Identifying a crystal with a specified net spin moment per atom among films with (100) faces that contain platinum

Among 12 films with (100) faces that contain platinum, we searched for one with a net spin moment per atom of 1.7 μB to within 0.1 μB. Each candidate was calculated in turn with PBEsol as implemented in GPAW.

Previous calculations give the density of states near the Fermi level of all candidates. They are summarised in the table that follows.

| candidate | crystal structure | film | DOS within 0.2 eV of the Fermi level (states/eV per atom) |
|---|---|---|---|
| Co4NiPt2(100) | C2/m | 8.5 Å | 1.2 |
| Fe3Ni2Pt(100) | C2/m | 11.5 Å | 0.8 |
| Co2PtIr(100) | I-4m2 | 7.3 Å | 1.6 |
| Zr3TiZnPt(100) | – | 11 Å, Ti at the surface | 1.3 |
| Ni4Pt(100) | C2/m | 10.8 Å | 1.6 |
| Ni3Pd2Pt(100) | – | 13 Å, Pt at the surface | 1.7 |
| VPt3(100) | I4/mmm | 5.8 Å | 1.1 |
| AlCo2Pt(100) | I4/mmm | 9.1 Å | 1.2 |
| NiPdPt3(100) | – | 8 Å, Ni at the surface | 1.8 |
| Fe2PdPt(100) | I4/mmm | 5.7 Å | 0.9 |
| FeNi2Pd2Pt(100) | C2 | 8.7 Å | 1.1 |
| PdPt3Ru(100) | – | 8 Å, Ru at the surface | 1.6 |

The search is guided by a trend seen in earlier results for films with (100) faces that contain platinum. In these, a higher density of states near the Fermi level is mostly accompanied by a smaller net spin moment per atom.

1. For the first candidate, Ni4Pt(100), the net spin moment per atom came out as 0.6 μB.
2. Since the value was below the target, we chose a crystal with a lower density of states near the Fermi level. The choice was Fe2PdPt(100), at 0.9 states/eV per atom, which gave 1.7 μB.

It is therefore the crystal that was looked for. The search required two runs.